The band gap of 9 films that contain zinc is computed candidate by candidate at the PBEsol level in Quantum ESPRESSO until a value of 1.5 eV within 0.1 eV is obtained. Earlier calculations provide the mean nearest-neighbour distance of every candidate, and these values are collected below.

| candidate | crystal structure | film | mean nearest-neighbour distance (Å) |
|---|---|---|---|
| ZnPbS2(11-20) | R3m | 5.8 Å | 2.3831 |
| ZnSiP2(11-20) | R3m | 7.5 Å | 2.2224 |
| TiZn(110) | CsCl type | 8.8 Å | 2.6894 |
| ZnBe3Se2S2(11-20) | R3m | 7.2 Å | 2.1230 |
| Zn4CdTe5(11-20) | R3m | 6.5 Å | 2.6116 |
| Zn2Cd3O5(001) | – | 12 Å, Zn at the surface | 2.1815 |
| MgZn3O4(100) | Imm2 | 6.9 Å | 1.9316 |
| ZnSnSb2(001) | P-4m2 | 14.1 Å | 2.8662 |
| ZnPt3(111) | Cu3Au type | 11.2 Å | 2.7043 |

Among films that contain zinc, a smaller band gap has mostly been found together with a larger mean nearest-neighbour distance in earlier work. The selection is guided accordingly.

The first candidate, ZnPbS2(11-20), yields a band gap of 1.7 eV. Since this result is too high, a crystal with a larger mean nearest-neighbour distance is selected next: Zn4CdTe5(11-20), with 2.6116 Å, which gives 1.5 eV. This result is within the tolerance, so this crystal was identified as the one sought.